The aim is a minimum direct gap of 4.114 eV for BaZrB2O6 (R-3), within 0.040 eV, by changing the biaxial strain in the (0001) plane. Each setting was calculated with PBEsol, using VASP. Since the calculations can only be done at -2, -1, 0, +1 and +2 %, the question really comes down to which of these settings gets closest.

The first run, at 0 %, gives 4.284 eV. Too high so far. To see which way the value moves, a second run was made at +1 %, with the result 4.091 eV. That is close enough to 4.114 eV, so no further runs were needed. An interpolation between the runs puts exactly 4.114 eV at about +0.88 %.